The aim is to find the biaxial strain in the (0001) plane at which the in-plane stress of Ga4C (R-3m) reaches 0.60 GPa, within 0.06 GPa. Calculations with MACE-MPA-0 in MACE are used to answer this. Runs can be performed at -1, -0.5, +0.5 and +1 %, and at no settings in between.

The first run, at −0.5 %, gives −0.30 GPa. At this point the result is too low. It is known that more stretching needs more tensile stress. This points the search toward +1 %, where the value is 0.56 GPa. The value is close enough to the target, and the search ends after two runs.